This search looks for the strain along [0001] under uniaxial stress at which the transverse strain of MnCoS2 (R-3m) comes to 0.7 %, within 0.1 %, using CHGNet 0.3.0 in the chgnet package. The available runs cover -2, -1, +1 and +2 % and no other settings.

We start at +1 % and obtain -0.4 %. The value so far is too low. Since a crystal that is stretched in one direction usually shrinks across it, the search moves to -2 %, which gives 0.6 %. That is within the tolerance, which ends the search after two runs.